# Screening sheets that contain tellurium by minimum direct gap

The task is to find, among 13 sheets that contain tellurium, one with a minimum direct gap of 0.453 eV within 0.050 eV. Each candidate is calculated in turn with LDA in CP2K.

Known mean nearest-neighbour distances of the candidates, from earlier calculations, are listed below.

```json
[
  {"candidate": "GaGeTe", "form": "2 layers", "mean nearest-neighbour distance (Å)": 2.483},
  {"candidate": "GeBiSbTe4", "form": "2 layers", "mean nearest-neighbour distance (Å)": 2.981},
  {"candidate": "Mo2Te3Se", "form": "single layer", "mean nearest-neighbour distance (Å)": 2.646},
  {"candidate": "GaInTeSe", "form": "4 layers", "mean nearest-neighbour distance (Å)": 2.605},
  {"candidate": "Sb2Te3", "form": "3 layers", "mean nearest-neighbour distance (Å)": 3.018},
  {"candidate": "Mo2TeSe3", "form": "single layer", "mean nearest-neighbour distance (Å)": 2.540},
  {"candidate": "FeTe2C2N2", "form": "single layer", "mean nearest-neighbour distance (Å)": 1.514},
  {"candidate": "BiSbTe2Se", "form": "2 layers", "mean nearest-neighbour distance (Å)": 2.964},
  {"candidate": "Ga5InTe6", "form": "2 layers", "mean nearest-neighbour distance (Å)": 2.555},
  {"candidate": "SnSb2Te4", "form": "2 layers", "mean nearest-neighbour distance (Å)": 3.032},
  {"candidate": "AsTeCl", "form": "single layer", "mean nearest-neighbour distance (Å)": 2.699},
  {"candidate": "Sc2Bi2Te5Se", "form": "single layer", "mean nearest-neighbour distance (Å)": 2.843},
  {"candidate": "In2TeSe", "form": "3 layers", "mean nearest-neighbour distance (Å)": 2.717}
]
```

For sheets that contain tellurium, earlier results suggest that a larger mean nearest-neighbour distance mostly comes with a smaller minimum direct gap. The candidates are picked with this in mind.

The search begins with Ga5InTe6, which gives 1.225 eV. Since the value is too high, the search moves to a larger mean nearest-neighbour distance. The choice is Sb2Te3 (3.018 Å), which gives 0.264 eV. From the last two results, a linear estimate points to a mean nearest-neighbour distance of about 2.927 Å. Of the remaining crystals, BiSbTe2Se, at 2.964 Å, is nearest. It gives 0.468 eV. That matches the target of 0.453 eV, and the search stops after three runs.